**Pressure needed for a chosen lattice parameter a in HfTe2 (CdI2 type)**

Which pressure brings the lattice parameter a of HfTe2 (CdI2 type) to 3.8173 Å within 0.0100 Å? Runs with PBE+D3(BJ) in GPAW 26.7.0 answer this. The available settings are 0, 2, 4, 6 and 8 GPa. No other settings can be run.

We start at 0 GPa. The result is 3.8790 Å. So far the result is too high. We know that pressure usually shortens the lattice parameters. This points to 4 GPa, which gives 3.7677 Å. A straight line through the last two points gives about 2.2 GPa. The nearest available setting is 2 GPa. It yields 3.8191 Å. The value is close enough. The search ends after three runs.

Below is the full list of runs, in the order they were made.

```json
[
  {"pressure (GPa)": 0, "a (Å)": 3.8790},
  {"pressure (GPa)": 4, "a (Å)": 3.7677},
  {"pressure (GPa)": 2, "a (Å)": 3.8191}
]
```